# Finding the biaxial strain in the (001) plane that gives ScAlN2 (P4/mmm) a chosen density

The aim is to find the biaxial strain in the (001) plane at which the density of ScAlN2 (P4/mmm) reaches 4.05 g/cm³, within 0.01 g/cm³. Calculations with PET-MAD-S 1.6 in UPET are used to answer this. The choice is limited to -2, -1, 0, +1 and +2 %, because runs were possible only at these settings.

Starting at 0 % gives a value of 4.17 g/cm³. Up to this point the value was too high. It is known that stretching a crystal usually lowers its density, so the search moved to +2 % and obtained 4.05 g/cm³. This is within the tolerance, so the search ended after two runs.